For LiScO2 (P4_12_12), find the thickness of a film with (001) faces at which the minimum direct gap comes to 3.961 eV within 0.010 eV. Each run is a calculation with r2SCAN in VASP 6.6.1. Runs can be done only at 4.9, 6.6, 8.2 and 9.9 Å.

Run one is made at 6.6 Å and gives 3.873 eV.
Too low so far. A second run at 4.9 Å, needed to see the direction, gives 3.699 eV.
The value moved away from the target. Going the other way, to 8.2 Å, gives 3.938 eV.
Further in the same direction, at 9.9 Å, the result is 3.964 eV.
Here the result meets the target of 3.961 eV within the tolerance, and the search is finished.

The table below collects every run from the steps above, in the order they were carried out.

| thickness (Å) | minimum direct gap (eV) |
|---|---|
| 6.6 | 3.873 |
| 4.9 | 3.699 |
| 8.2 | 3.938 |
| 9.9 | 3.964 |